How strain along [0001] under uniaxial stress controls the volume per atom of ScAl2GaO6 (P-3m1)

At what strain along [0001] under uniaxial stress does the volume per atom of ScAl2GaO6 (P-3m1) reach 9.82 Å³, within 0.01 Å³? Calculations with r2SCAN in VASP answer this. We may pick from -3, -1.5, 0, +1.5 and +3 %. No other setting can be run.

At 0 %, the first run gives 9.96 Å³. Here the result is too high. It is known that stretching a crystal usually gives it more volume. Following this, we try -1.5 %. It yields 9.89 Å³. Draw a straight line through the last two results. It hits the target at about -3.0 %. We run the nearest setting, -3 %, and get 9.82 Å³. This is within the tolerance. The search ends.